The biaxial strain in the (0001) plane is sought at which the density of SnGeSiC (P3m1) comes to 5.00 g/cm³, within 0.01 g/cm³. The density is calculated with PET-MAD-S 1.6 in UPET. Only the settings 0, +0.8, +1.6 and +2.4 % are available for calculation.

At 0 %, the first run gives 5.19 g/cm³. Result so far: too high. Known relation: stretching a crystal usually lowers its density. Next setting accordingly: +0.8 %. Value: 5.13 g/cm³. Estimate (straight line, last two runs): +2.53 %. Available setting closest to it: +2.4 %, with 5.00 g/cm³. This is within the tolerance, and the search ends.